The task is to find the pressure at which CaCu2Si2 (I4/mmm) has a density of 4.74 g/cm³, within 0.02 g/cm³. The runs use PET-OMat-S in UPET 0.3.1. Runs can be done only at 0, 2, 4, 6 and 8 GPa.

The first run, at 0 GPa, gives 4.55 g/cm³. The value so far is too low. Since pressure raises the density, the next setting is 2 GPa, which gives 4.65 g/cm³. The straight line through the last two points meets the target near 3.8 GPa. Next, then, is 4 GPa, with 4.74 g/cm³. The search therefore ends here, after three runs, with a result close enough to 4.74 g/cm³.